Using VASP 6.6.1 with PBEsol, we calculate the effective hole mass of one candidate at a time until one of the 13 crystals that contain lead comes within 0.03 mₑ of 0.77 mₑ.

The table below lists the band gap of each candidate, taken from earlier calculations.

| candidate | structure | band gap (eV) |
|---|---|---|
| Cs2CdPbCl6 | Fm-3m | 2.337 |
| CaSnPbCl6 | P312 | 2.809 |
| Si3PbC4 | Pmm2 | 0.770 |
| La2ZrPbO6 | R-3 | 2.394 |
| MgPb3Se2S2 | Cm | 0.496 |
| TiPbBi2O6 | R3 | 2.020 |
| Pb2TeS5 | C2/c | 0.435 |
| HgPb3Te4 | R3m | 0.359 |
| CdGePbSe4 | I-4 | 1.265 |
| Ti3PbO8 | Cmmm | 0.944 |
| SrHfTiPbO6 | Pmmm | 2.221 |
| NbAlPb2O6 | Amm2 | 1.332 |
| Li2GePbSe4 | I-4 | 0.656 |

Earlier results for crystals that contain lead suggest a trend: a larger band gap usually comes with a larger effective hole mass. The choice of candidates follows this trend. The first candidate is HgPb3Te4, and its effective hole mass comes out as 0.40 mₑ. We fell short, so next comes Ti3PbO8, whose band gap of 0.944 eV is larger. Its result is 1.94 mₑ. The linear estimate gives a band gap of about 0.500 eV. The nearest candidate left is MgPb3Se2S2, whose band gap is 0.496 eV, and its result is 0.19 mₑ. A linear estimate from the last two results points to a band gap near 0.644 eV. The closest remaining candidate is Li2GePbSe4 (0.656 eV), which gives 0.79 mₑ. That is within the tolerance, so this crystal is the one we wanted.